The aim is a crystal among 13 crystals that contain sulfur whose bulk modulus is 74 GPa, within 2 GPa. The bulk modulus is obtained with PET-MAD-S 1.6 in UPET for one candidate after another. The table lists the volume per atom of each candidate from earlier calculations.

```
candidate,structure,volume per atom (Å³)
B2CS,R3m,9.086
Ge4Te3SeS4,R3m,24.225
TiCu4GeS6,Cm,18.395
PtReTe2S2,Imm2,23.855
Na4Ag4Te2SeS,I4mm,23.249
MgZn2SeS2,P3m1,21.663
LaSc2S4Cl,P4/mmm,28.913
Cu2SeC2SN2,Pm,18.109
ZnHg2TeS2,Imm2,26.630
MgHg3S4,Amm2,25.258
MgAlInTe2S2,C2,29.148
In2TeS,Cm,29.063
ZnPbS2,R-3m,20.962
```

Among crystals that contain sulfur, a larger volume per atom has mostly gone with a lower bulk modulus in earlier results. The search uses this to pick the next candidate. First, PtReTe2S2 is calculated: 44 GPa. The target lies above this value, so TiCu4GeS6, at a smaller volume per atom of 18.395 Å³, is calculated next: 79 GPa. This is too high, so a crystal with a larger volume per atom is next: ZnPbS2, at 20.962 Å³. It gives 75 GPa. This crystal meets the target of 74 GPa, so the search stops here.